The aim here is to find the thickness of a hydrogen-capped film with (11-20) faces at which SiGe (wurtzite) has a minimum direct gap of 2.86 eV, to within 0.05 eV. The runs were done with r2SCAN in the unnamed code. Calculations are available only at the following settings: 5.9, 7.9, 9.9 and 11.9 Å.

The search begins at 11.9 Å, which gives 1.85 eV. The first run sat at one end of the available settings and its value came out too low. That leaves only the settings on one side, so the next run uses 9.9 Å, which gives 2.11 eV.

The change went the right way but too little. Pushing on to 7.9 Å gives 2.46 eV. Still short of the target, though in the right direction. A run further along, at 5.9 Å, yields 2.86 eV. This is within the tolerance of the target, so the search stops here after four runs.